Here the goal is a minimum direct gap of 2.38 eV for Pb2SeS (single layer), within 0.01 eV, and the setting to vary is strain along a shortest lattice vector under uniaxial stress. All runs use GLLB-SC in GPAW. Before these runs, all structures were relaxed with PBEsol. Settings other than 0, +1, +2 and +4 % could not be run, so only those values are covered.

I began at +2 % and got 2.27 eV. Since the value is too low and a single point gives no direction, I tried +1 % next, which gives 2.32 eV. A straight line through the last two runs reaches the target at about -0.2 %. The nearest available setting is 0 %, which gives 2.38 eV. With that, the target is met within tolerance and no further runs are needed.